### Which of the crystals that contain silicon has the effective electron mass we want?

I look among 10 crystals that contain silicon for one with an effective electron mass of 0.44 mₑ, within 0.01 mₑ. Each candidate is calculated separately with LDA in VASP.

From earlier calculations I already know the minimum direct gap of every candidate:

\begin{tabular}{lr}
\hline
candidate & minimum direct gap (eV) \\
\hline
Sc2Cd3SiO8 (Cm) & 1.26 \\
SiGeO4 (C2) & 4.37 \\
Hf2SiSnO8 (I-4m2) & 3.58 \\
ZnSiN2 (P3m1) & 0.94 \\
Si5Ge2SnC4 (R3) & 0.71 \\
ZrSi4GeN8 (R3m) & 1.34 \\
Si5GeN8 (Pm) & 4.22 \\
Si2GeO6 (C2) & 4.91 \\
MgSi2O4 (Imma) & 1.95 \\
LaNbSiGeO8 (I-4m2) & 2.72 \\
\hline
\end{tabular}

I choose the candidates using a trend from earlier results: among crystals that contain silicon, the effective electron mass is mostly larger where the minimum direct gap is larger.

Starting with Sc2Cd3SiO8, I find 0.30 mₑ. The result is below the target. I therefore choose ZrSi4GeN8, with a larger minimum direct gap of 1.34 eV, and get 0.40 mₑ. This is too low, so I take a crystal with a larger minimum direct gap next: MgSi2O4, whose minimum direct gap is 1.95 eV. It gives 0.57 mₑ. After three runs, I have not found the crystal I am looking for. The results so far and the rule that guided the search put its minimum direct gap between 1.34 eV and 1.95 eV, but none of the candidates I have not yet tried falls in that range. The closest result was for ZrSi4GeN8, at 0.40 mₑ.